Finding the pressure that gives Se (P3_121) a set volume per atom

The pressure is sought at which the volume per atom of Se (P3_121) comes to 17.9 Å³ (tolerance 0.6 Å³). Method: r2SCAN in the unnamed code. The calculations can be run at 0, 0.7, 7.5, 15 and 30 GPa and at no other setting.

The run at 0 GPa comes out at 29.2 Å³. The current value is too high. As pressure lowers the volume per atom, 7.5 GPa is the setting to try next. It gives 22.0 Å³. A straight line through the last two runs reaches the target near 11.77 GPa. The nearest available setting, 15 GPa, gives 19.8 Å³. Not far enough yet. Further on, at 30 GPa, the result is 17.6 Å³. This matches 17.9 Å³ within the tolerance. The search ends after four runs.